We searched for the share of Se replaced by S that brought the lattice parameter b of GeSe2 (Fdd2) to 23.02 Å, within 0.05 Å, using PBEsol calculations performed with the unnamed code. The grid of settings comprised 0, 25, 41.7, 75 and 100 % only.

The first run, at 25 %, gave 23.30 Å. The value was too high. To establish which way to proceed, a second run was carried out at 41.7 %, with the result 22.99 Å. This was within the tolerance, and the search ended.